Target minimum direct gap in crystals that contain tin

Goal: find one of 10 crystals that contain tin with a minimum direct gap of 2.70 eV, within 0.10 eV. Candidates are calculated one by one with r2SCAN in VASP 6.6.1.

For each candidate, the volume per atom is known from earlier calculations. The table shows these values.

<table>
<tr><th>candidate</th><th>volume per atom (Å³)</th></tr>
<tr><td>TiSnBr6 (Fm-3m)</td><td>40.01</td></tr>
<tr><td>Ge2SnS2O4 (P1)</td><td>17.87</td></tr>
<tr><td>Si2Sn3 (Cm)</td><td>28.69</td></tr>
<tr><td>BaSrSn (half-Heusler)</td><td>46.50</td></tr>
<tr><td>HfSnO4 (P-42_1m)</td><td>12.30</td></tr>
<tr><td>NaLiSn4Cl10 (I422)</td><td>26.32</td></tr>
<tr><td>HfSnO4 (I4_1/a)</td><td>11.25</td></tr>
<tr><td>SrZr2SnO6 (Cmmm)</td><td>13.94</td></tr>
<tr><td>Hf2SnO6 (P-3m1)</td><td>10.73</td></tr>
<tr><td>HfSnO4 (C2/m)</td><td>13.77</td></tr>
</table>

Earlier results for crystals that contain tin show that those with a larger volume per atom mostly have a smaller minimum direct gap. This guides the choice.

We start with Si2Sn3. It gives 0.51 eV.

This falls short. The next candidate, Hf2SnO6, has a smaller volume per atom of 10.73 Å³. Its result is 3.71 eV.

A linear estimate from the last two results gives a volume per atom of about 16.40 Å³. The closest remaining candidate is Ge2SnS2O4, at 17.87 Å³. The result is 2.29 eV.

A straight line through the last two results points to a volume per atom of about 15.81 Å³. So SrZr2SnO6, with 13.94 Å³, is next. This gives 2.70 eV.

This crystal meets the target of 2.70 eV. The search ends here.